Here we go through 12 crystals of space group R3, calculating the density of one at a time with PBEsol in VASP 6.6.1, until one reaches 3.36 g/cm³ within 0.20 g/cm³. Each candidate's mean atomic mass is available in advance, as listed below.

| candidate | mean atomic mass (u) |
|---|---|
| FeRuBiSbO6 | 58.4 |
| LiTaNbHO6 | 37.8 |
| Cu2SiPbO6 | 45.8 |
| Ni3SO6 | 30.4 |
| GdGa3O6 | 46.2 |
| Fe2SnPbO6 | 53.4 |
| Ru4Ge3Sn | 92.6 |
| ScIn5N6 | 58.6 |
| Ca2VBO6 | 23.8 |
| Ga2BN3 | 32.0 |
| Li2TaNbS6 | 48.0 |
| V3Al3N8 | 24.7 |

Earlier work on crystals of space group R3 shows that their densities mostly grow with their mean atomic masses, so the mean atomic mass of a candidate is a fair guide to its density. First we calculate V3Al3N8 and obtain 3.61 g/cm³. This is too high, so we go to a crystal with a lower mean atomic mass: Ca2VBO6, whose mean atomic mass is 23.8 u. It gives 3.47 g/cm³. This crystal is the one we were looking for.